**Adjusting biaxial strain in the (001) plane to reach a target in-plane stress in Ni7PdSiGe7 (Pm)**

The question is at which biaxial strain in the (001) plane the in-plane stress of Ni7PdSiGe7 (Pm) reaches 1.0 GPa, within 0.2 GPa. Calculations with SevenNet-l3i5 in SevenNet are used to answer it. No settings other than -1.6, -0.8, +0.8 and +1.6 % could be computed in this series.

The first run, at −0.8 %, gave −1.0 GPa.

Since the value so far is too low and more stretching needs more tensile stress, the search continued with +0.8 %. This run gave 1.0 GPa. The result agrees with the target of 1.0 GPa within the tolerance, so no further runs are needed. The search took two runs.